Choosing the shear strain between [0001] and [11-20] that gives Se (P3_121) its target band gap

Which shear strain between [0001] and [11-20] gives Se (P3_121) a band gap of 0.59 eV, within 0.01 eV? Runs with r2SCAN in VASP settle this. Structural relaxation had been carried out beforehand with PBE+D3(BJ). Restrict the search to 0, +1.2, +2.4 and +3.6 %, since these are the only settings at which runs can be carried out.

Run 1 at 0 %: 0.65 eV. The first run, at the outermost setting, gave a value that is too high. With that, the search can only move in one direction. Next comes +1.2 %, with a result of 0.63 eV. A linear estimate from the last two runs puts the target near +3.6 %. We take the closest setting, +3.6 %, and obtain 0.55 eV. Linearly, the target would lie at about +2.4 %. The closest setting available is +2.4 %. It gives 0.59 eV. That lies within the tolerance, and the search is complete after four runs.